For LaSO (Cmce), the thickness of a film with (110) faces is sought at which the band gap equals 2.70 eV within a tolerance of 0.02 eV. The calculations are done with HSE06+D3(BJ) in the unnamed plane-wave code. The geometries used here come from a relaxation carried out beforehand with r2SCAN. The settings for which runs can be made are limited to 5.4, 8, 10.7 and 13.4 Å. Values between or beyond these cannot be calculated.

The first run, at 8 Å, gives 2.92 eV.
This value is too high. Since a single run does not show in which direction to move, a second run is made at 10.7 Å. It gives 2.81 eV.
The result moved toward the target without reaching it, so 13.4 Å, further on, is tried next. The result is 2.70 eV.
This is within the tolerance, and the search ends here.